Among 12 crystals that contain zinc, a crystal is sought whose formation energy lies within 0.0800 eV/atom of −0.4244 eV/atom. The formation energy is obtained candidate by candidate from SevenNet-l3i5+D3(BJ) calculations in SevenNet. The table below records the volume per atom of the candidates, taken from earlier calculations.

<table>
<tr><th>candidate</th><th>structure</th><th>volume per atom (Å³)</th></tr>
<tr><td>ZnCdSe2</td><td>P3m1</td><td>25.69</td></tr>
<tr><td>Zn2AlGa3O8</td><td>R-3m</td><td>10.34</td></tr>
<tr><td>ZnAlTlO4</td><td>R3m</td><td>12.03</td></tr>
<tr><td>NaTa3Zn2O10</td><td>P4/mmm</td><td>14.12</td></tr>
<tr><td>Zn4CdTe5</td><td>R3m</td><td>29.50</td></tr>
<tr><td>ZnSiO3</td><td>Imm2</td><td>8.84</td></tr>
<tr><td>ZnO</td><td>rock salt</td><td>9.96</td></tr>
<tr><td>MgZnCdO3</td><td>P2_1/m</td><td>10.84</td></tr>
<tr><td>ZnCd3Te4</td><td>Cm</td><td>33.14</td></tr>
<tr><td>Mg3Ti2ZnSi2O12</td><td>P1</td><td>10.95</td></tr>
<tr><td>ZnGaTlO4</td><td>R3m</td><td>12.57</td></tr>
<tr><td>Mg3ZnSi2Sn2O12</td><td>P1</td><td>11.29</td></tr>
</table>

For crystals that contain zinc, a larger volume per atom has mostly been accompanied by a higher formation energy in earlier results. This relation is used to direct the search. The search started from ZnCdSe2, for which the calculated formation energy is −0.5807 eV/atom. The last result is too low, so a crystal with a larger volume per atom was taken next: Zn4CdTe5, with a volume per atom of 29.50 Å³. It gave −0.3857 eV/atom. This crystal meets the requirement, and the search is accordingly closed.